Target: a maximum zone-centre phonon frequency without LO shift of 502 cm⁻¹, within 20 cm⁻¹. Candidates: 13 crystals of three elements. Each is calculated in turn with PET-OMat-S in UPET 0.3.1.

The mean nearest-neighbour distance of each candidate is known from earlier calculations. The values are listed below.

| candidate | mean nearest-neighbour distance (Å) |
|---|---|
| Y5GaN6 (P-6m2) | 2.28 |
| Al2Cu3Ru3 (R-3m) | 2.50 |
| NbBiSe4 (Cm) | 2.64 |
| Si4Ge7Sn3 (R3m) | 2.48 |
| In3BP4 (P-43m) | 2.24 |
| AlNi2Cu2 (R-3m) | 2.49 |
| MgGa6Co6 (P6/mmm) | 2.51 |
| CuAg3Sn4 (P-3m1) | 2.78 |
| Zr4Hf3N7 (C2/m) | 2.26 |
| Na2ZnGe (F-43m) | 2.95 |
| Hf5TaN6 (P2/m) | 2.25 |
| MoBiN3 (P4mm) | 1.98 |
| Mg2AsBr (R3m) | 2.58 |

For crystals of three elements, earlier results link the mean nearest-neighbour distance to the maximum zone-centre phonon frequency without LO shift. A larger mean nearest-neighbour distance mostly means a lower maximum zone-centre phonon frequency without LO shift. Candidates are chosen accordingly. NbBiSe4 is calculated first. It gives 248 cm⁻¹. Too low. The next pick is Zr4Hf3N7, whose mean nearest-neighbour distance is smaller, at 2.26 Å. It gives 507 cm⁻¹. This is the crystal looked for. The search concludes.